# Adjusting strain along [010] under uniaxial stress to reach a specified transverse strain in Zr2ZnNi2Ge (Amm2)

For Zr2ZnNi2Ge (Amm2), the strain along [010] under uniaxial stress is varied until the transverse strain comes to -0.29 %, within 0.05 %. The calculations use PBE in VASP 6.6.1. Only the settings -2, -1, +1 and +2 % are available for runs.

Starting at -2 % gives 0.56 %.

Value too high. The correction follows from the fact that a crystal that is stretched in one direction usually shrinks across it, so +1 % is run next and gives -0.26 %. This is within the tolerance, and the search ends after two runs.